Target mean nearest-neighbour distance for Al2SbAs (R3m): search over biaxial strain in the (0001) plane

At which biaxial strain in the (0001) plane does the mean nearest-neighbour distance of Al2SbAs (R3m) come to 2.541 Å, within 0.001 Å? Calculations with PET-OMat-S in UPET 0.3.1 are used to answer this. Runs can be performed at -2.4, -1.6, -0.8 and 0 %, and at no other setting.

Starting at -1.6 %, the calculation returns 2.528 Å. It is known that stretching a crystal usually moves its atoms apart. As the value was too low, the search moved to -0.8 %, and the result was 2.535 Å. From a straight line through the two latest runs, the target lies at about -0.11 %. The nearest setting available is 0 %. It gives 2.541 Å. With 2.541 Å at 0 %, the target of 2.541 Å is met. In total, three runs were made.